CsAg3S2 (C2/m): finding the share of S replaced by Cl for a given lattice parameter a

Search for the share of S replaced by Cl that brings the lattice parameter a of CsAg3S2 (C2/m) to 15.821 Å, within 0.020 Å. The values are calculated with PBEsol in the unnamed plane-wave code. Only the following settings are available: 0, 8.33, 12.5 and 25 %.

Start at 25 %. Result: 15.493 Å.

A value that is too low at an end setting leaves one direction open. The search takes that direction. 8.33 % gives 15.763 Å.

Go further in the same direction. At 0 %, the result is 15.816 Å.

The value 15.816 Å at 0 % is within tolerance. The search ends after three runs.